### Which share of Ti replaced by Hf gives ZrTi3O8 (C222) the wanted lattice parameter c

Runs with PBE in VASP 6.6.1 determine at which share of Ti replaced by Hf the lattice parameter c of ZrTi3O8 (C222) equals 5.67 Å, within 0.01 Å. Our setup supports runs at 0, 33.3, 66.7 and 100 % only.

A first run at 33.3 % returns 5.52 Å. The first result falls short of the target, but one point does not fix the direction. A run at 66.7 % gives 5.61 Å. A straight line through the two latest results meets the target near 89 %, so the next run uses 100 % and returns 5.67 Å. The target of 5.67 Å is met within the tolerance, so no further run is needed.

The table below lists all runs described above in the order in which they were made.

<table>
<tr><th>share replaced (%)</th><th>c (Å)</th></tr>
<tr><td>33.3</td><td>5.52</td></tr>
<tr><td>66.7</td><td>5.61</td></tr>
<tr><td>100</td><td>5.67</td></tr>
</table>